**On the density of crystals that contain germanium and the search for a target value**

We search 11 crystals that contain germanium for a density of 10.6 g/cm³, allowing a tolerance of 0.3 g/cm³. Each candidate is treated individually with VASP at the PBEsol level. The candidates and their known mean atomic mass are listed as follows.

```
candidate           mean atomic mass (u)
SiGe (Pmma)                           50
Ge4SnS5 (R3m)                         57
ZrSiGe2 (P-4m2)                       66
Si4Ge (C2)                            37
TaNbGe (P3m1)                        115
AlGa3GeSb2Te (Cm)                     85
TaNbGe2 (Pmm2)                       105
Ga2GeSe (I-42d)                       73
Ge4P5N3 (R3)                          41
Hf2GePbO6 (P4/mmm)                    73
MoGeC2 (P3m1)                         48
```

Earlier results for crystals that contain germanium show that those with a higher mean atomic mass mostly also have a higher density. This tendency guides the choice of candidates.

Calculation of the density of MoGeC2, the first candidate, gives 6.5 g/cm³. The value lies below the target. The next candidate, Ga2GeSe, has a higher mean atomic mass of 73 u and gives 5.1 g/cm³. Contrary to the rule of thumb, Ga2GeSe moved the result away from the target. Evidently the mean atomic mass does not account for everything, and the search goes on. With the result too low, TaNbGe is selected for its higher mean atomic mass (115 u). Its calculated value is 10.8 g/cm³. This crystal is therefore the one sought, and the search ends after three runs.